Here we search among 9 crystals that contain calcium for a crystal with an elastic constant C11 of 87 GPa, give or take 7 GPa. Each candidate is calculated separately with PBEsol in Quantum ESPRESSO. Before we start, it helps to look at what earlier calculations tell us. The following table gives the mean nearest-neighbour distance for each candidate.

```
candidate,structure,mean nearest-neighbour distance (Å)
CaMgC2O6,R-3,1.478
BaCa2Sb2,P-3m1,3.208
Ca2SbI,R-3m,3.140
Ca2Pb,antifluorite,3.258
SrCaPCl,P4/mmm,2.847
CaO,rock salt,2.384
Ca2OsH6,Fm-3m,1.897
CaTa2O6,P-31m,2.032
CaBr2,fluorite,3.048
```

A helpful pattern comes from earlier results for crystals that contain calcium: when the mean nearest-neighbour distance is larger, the elastic constant C11 is mostly lower. We use this to decide where to look.

1. A first calculation for BaCa2Sb2 gives 56 GPa.
2. This is too low, so we next try a crystal with a smaller mean nearest-neighbour distance: CaBr2, whose mean nearest-neighbour distance is 3.048 Å. It gives 82 GPa.

That is close enough to 87 GPa, which makes this crystal the one we wanted. We needed two runs to find it.